# The electron affinity across films with (11-20) faces and the search for a chosen value

Which of 10 films with (11-20) faces reaches an electron affinity of 3.945 eV, within 0.100 eV? To answer this, the electron affinity is calculated with PBEsol in SIESTA 5.4.2, one candidate after another. Structural relaxation had been performed earlier with r2SCAN, and the resulting crystal structures were used as they were. As a starting point, the table below collects the band gap of each candidate, as obtained in earlier calculations.

```
candidate	crystal structure	film	band gap (eV)
Cs4CdAsP(11-20)	R3m	15.5 Å	0.50
BaMgC2O6(11-20)	R-3m	5.0 Å	4.14
AlInSbP(11-20)	R3m	6.4 Å	0.42
Zn4HgTe5(11-20)	R3m	8.7 Å	1.65
GaInP2(11-20)	R3m	4.0 Å	1.91
ZnSe(11-20)	wurtzite	6.1 Å	2.62
KMgNiIO6(11-20)	P312	5.2 Å	0.15
ZnS(11-20)	wurtzite	7.7 Å	3.06
SrAlSnH(11-20)	P3m1	8.9 Å	0.43
Al4Sb3As(11-20)	R3m	4.3 Å	1.63
```

Previous results for films with (11-20) faces suggest an opposing trend: where the band gap is larger, the electron affinity is mostly smaller, and the search draws on this.

The search opens with Cs4CdAsP(11-20), for which the electron affinity comes to 1.266 eV. Since this is too low, a crystal with a smaller band gap is taken next: KMgNiIO6(11-20), with a band gap of 0.15 eV, which gives 5.586 eV. A straight line through the last two results puts the target at a band gap of about 0.28 eV. Among the remaining candidates, AlInSbP(11-20) comes nearest, with 0.42 eV, and it gives 4.608 eV. A linear estimate from the two latest results gives a band gap of about 0.60 eV for the target, and SrAlSnH(11-20), which at 0.43 eV comes nearest among the remaining crystals, gives 3.279 eV. After four runs, the search ends without a match. Taken together with the rule that guided the selection, the results so far place the wanted crystal at a band gap between 0.42 eV and 0.43 eV, yet none of the candidates still untried falls within that interval. The closest result obtained was that of AlInSbP(11-20), at 4.608 eV.